**Locating the biaxial strain in the (111) plane at which AlSb (zinc blende) attains a given mean nearest-neighbour distance**

Calculations with PBEsol in Quantum ESPRESSO are used to locate the biaxial strain in the (111) plane at which the mean nearest-neighbour distance of AlSb (zinc blende) reaches 2.6674 Å to within 0.0006 Å. Runs are limited to -1.2, 0, +1.2 and +2.4 %, and no intermediate settings are available.

The initial calculation at 0 % yields 2.6654 Å. Physically, stretching a crystal usually moves its atoms apart. As the value so far is too low, the next run was made with +2.4 %, which yields 2.6693 Å. Drawing a straight line through the two most recent points gives about +1.2 % for the target. The closest setting we can use is +1.2 %, and it yields 2.6677 Å. The result is within the tolerance of the target value, so no further runs are needed.